At which biaxial strain in the (001) plane does Ag (fcc) reach a Drude plasma energy of 9.341 eV, within 0.005 eV? I worked this out with r2SCAN calculations in the unnamed code. Runs are possible at -1.5, -0.75, 0, +0.75 and +1.5 % and at no setting in between.

First I tried -0.75 % and got 9.365 eV.

The value was above the target, so I added a run at 0 % to see the direction. That gave 9.342 eV. That was close enough, so the search ended after two runs.